**Selection from crystals of space group I-4m2 that contain phosphorus by elastic constant C33**

Among 10 crystals of space group I-4m2 that contain phosphorus, a crystal with an elastic constant C33 of 67.8 GPa, within 2.0 GPa, is sought. Each candidate is calculated in turn with PET-MAD-S 1.6 using UPET.

Earlier calculations give the following values of formation energy for the candidates.

```
candidate  formation energy (eV/atom)
Ga2InBi2P                      -0.071
Al5As4P                        -0.635
AlIn2P3                        -0.479
GaB2P3                         -0.327
AlIn2Sb2P                      -0.255
Ga5As4P                        -0.454
In5As4P                        -0.376
AlGa4P5                        -0.565
AlIn2As2P                      -0.449
In3Sb2P                        -0.240
```

In earlier results for crystals of space group I-4m2 that contain phosphorus, the elastic constant C33 is mostly lower when the formation energy is higher. This relation is used to select the next candidate.

The search starts with AlIn2P3, which gives 100.2 GPa. The result is too high. The next candidate, GaB2P3, has a higher formation energy (-0.327 eV/atom) and gives 264.0 GPa. With GaB2P3, the result moved away from the target instead of toward it. The formation energy evidently does not account for everything, and the search continues. Since the value exceeds the target, a crystal with a higher formation energy is chosen next. This is Ga2InBi2P, at -0.071 eV/atom, which gives 67.0 GPa. This crystal therefore meets the criterion, and the search stops after three runs.